Identifying a crystal with a chosen Young's modulus among crystals of space group P3m1

The Young's modulus is to be calculated, candidate by candidate, for 13 crystals of space group P3m1 until one matches 230 GPa within 10 GPa. All runs use PET-OMat-S in UPET.

For each candidate, the mean nearest-neighbour distance is known from earlier calculations and is listed below.

| candidate | mean nearest-neighbour distance (Å) |
|---|---|
| ZrNb3C2N2 | 2.2391 |
| Cu2RhIr | 2.6052 |
| Al3BiSbAs | 2.6108 |
| FePdPt | 2.6376 |
| SiSnC2 | 1.9746 |
| HfAl2W3C2 | 2.3102 |
| CuAgRu | 2.6487 |
| TiTaC | 2.1551 |
| HgCdTe2 | 2.8758 |
| Zr2TaSiC2 | 2.3503 |
| TiAl2W3C2 | 2.2861 |
| HfV2WN4 | 2.1307 |
| NbCr2Al2MoC2 | 2.2013 |

Earlier results for crystals of space group P3m1 show that a larger mean nearest-neighbour distance mostly goes with a lower Young's modulus, which guides the choice of candidates. For HgCdTe2, the first candidate, the Young's modulus comes out as 34 GPa. To raise the result, the search moves to a smaller mean nearest-neighbour distance with Zr2TaSiC2 (2.3503 Å), which gives 281 GPa. To lower the result, the search moves to a larger mean nearest-neighbour distance with Cu2RhIr (2.6052 Å), which gives 236 GPa. No further candidates need to be examined, since this crystal meets the tolerance.